This entry finds the biaxial strain in the (001) plane at which the mean nearest-neighbour distance of SrHfO3 (Imma) reaches 2.194 Å, within 0.002 Å. Calculations with PBE in GPAW supply each value. Runs are possible at -3, -1.5, 0, +1.5 and +3 % only.

A first run at 0 % returns 2.184 Å.

The value so far is too low. Since stretching a crystal usually moves its atoms apart, the search moves to +1.5 %, which gives 2.194 Å. This lies within the tolerance, so the search stops here.